**Search over strain along [001] under uniaxial stress for a prescribed mean nearest-neighbour distance in Zn2Ni2SbAs (P4mm)**

Target: a mean nearest-neighbour distance of 2.554 Å (tolerance 0.001 Å) for Zn2Ni2SbAs (P4mm), adjusted through the strain along [001] under uniaxial stress. Method: PET-OMat-S, UPET 0.3.1. The computed settings are restricted to -1.5, -1, -0.5 and 0 %.

Starting at −0.5 %, the calculation gives 2.560 Å. The value obtained so far is too high, and stretching a crystal usually moves its atoms apart. The search therefore moved to −1.5 %, where the result is 2.550 Å. The last two results, connected by a straight line, meet the target at about −1.10 %. At −1 %, the closest available setting, the result is 2.554 Å. The deviation from the target of 2.554 Å is within the tolerance, and the search ends after three runs.